# Setting the volume per atom of CsRbPtI6 (F-43m) by varying the biaxial strain in the (111) plane

We ask at which biaxial strain in the (111) plane the volume per atom of CsRbPtI6 (F-43m) reaches 42.496 Å³, within 0.050 Å³. We answer this with CHGNet 0.3.0 calculations in the chgnet package. Calculations are available only at -2.4, -1.6, -0.8 and 0 %.

We begin with -2.4 %, which gives 42.226 Å³. The result to date is too low. The next step follows from the fact that stretching a crystal usually gives it more volume. Setting -0.8 % gives 42.879 Å³.

Fitting a straight line to the last two points gives roughly -1.74 %. The nearest setting we can use is -1.6 %. It returns 42.505 Å³. This is within the tolerance, so no further run is needed.